# Looking for the right elastic constant C12 among crystals that contain gold

We are looking for a crystal with an elastic constant C12 of 157 GPa, within 4 GPa, among 12 crystals that contain gold. The elastic constant C12 of each candidate is calculated with PBEsol in VASP 6.6.1, one by one.

From previous calculations, the candidates have these values of formation energy:

```
candidate     structure  formation energy (eV/atom)
LaAu          CsCl type                      −0.738
ScAuTe2            R-3m                      −0.624
VAu3         Cu3Au type                       0.097
BeAu          CsCl type                      −0.178
YAu2Sn          Heusler                      −0.728
Au2Sn            I4/mmm                      −0.119
MnAu3        Cu3Au type                       0.024
Mn2CoAu          P4/mmm                       0.085
AuSn             P4/mmm                      −0.056
AuSb2              Pa-3                      −0.100
AuRh3        Cu3Au type                       0.196
HfInAu     half-Heusler                      −0.449
```

For crystals that contain gold, earlier results show that formation energy and elastic constant C12 tend to rise together: a higher formation energy mostly means a higher elastic constant C12. We use this to pick the next candidate. First up is LaAu, and its elastic constant C12 is 66 GPa. That falls short of the target, which points to a higher formation energy. The choice is Au2Sn, with a formation energy of −0.119 eV/atom, and it comes out at 98 GPa. That is too low, so the next pick has a higher formation energy: AuRh3, at 0.196 eV/atom. It gives 213 GPa. A straight line through the last two results puts the target at a formation energy of about 0.043 eV/atom. Of the crystals left, MnAu3 comes closest, at 0.024 eV/atom, and it gives 144 GPa. A linear estimate from the last two results points to a formation energy near 0.056 eV/atom. Of those still untested, Mn2CoAu is closest at 0.085 eV/atom, and it comes out at 109 GPa. The result for Mn2CoAu moved away from the target, against the rule of thumb, so the formation energy is not all that counts. The search goes on. Since the value falls short, we look for a higher formation energy and choose VAu3, with 0.097 eV/atom. Its result is 155 GPa. That matches the target of 157 GPa, so this crystal is the one the search was after.